## Finding the pressure that gives GaAl3N4 (P-43m) a chosen mean nearest-neighbour distance

Using VASP 6.6.1 with PBEsol, runs at several values of the pressure are made until the mean nearest-neighbour distance of GaAl3N4 (P-43m) is within 0.0030 Å of 1.8488 Å. Runs are available only at the following settings: 0, 5, 10 and 20 GPa.

At 0 GPa, the starting point, the result is 1.9018 Å. The value so far is too high. Since pressure usually brings the atoms closer together, the next setting to try is 10 GPa, and it gives 1.8729 Å.

A linear estimate based on the last two runs suggests 18.3 GPa. Since 20 GPa is the nearest setting available, that is where the next run goes. It gives 1.8486 Å. That is within the tolerance of the target, so the search ends after three runs in total.

The table below lists all of these runs in the order in which they were made.

```
pressure (GPa)  mean nearest-neighbour distance (Å)
0                                            1.9018
10                                           1.8729
20                                           1.8486
```